### On the biaxial strain in the (0001) plane required for a given minimum direct gap of LuYO3 (P3m1)

The aim is to find the biaxial strain in the (0001) plane at which the minimum direct gap of LuYO3 (P3m1) equals 5.697 eV, within a tolerance of 0.006 eV. The calculations use HSE06 in Quantum ESPRESSO 7.5. The geometries were not optimised in this step, having previously been relaxed with PBE. The set of settings at which calculations were possible is limited to 0, +1.2, +2.4 and +3.6 %.

A first run is made at 0 %, giving 5.790 eV.

A value that is too high at an extreme setting leaves only one direction open. Accordingly, +2.4 % was examined next, and it gave 5.696 eV. Since this agrees with the target of 5.697 eV to within the tolerance, the search concludes after two runs.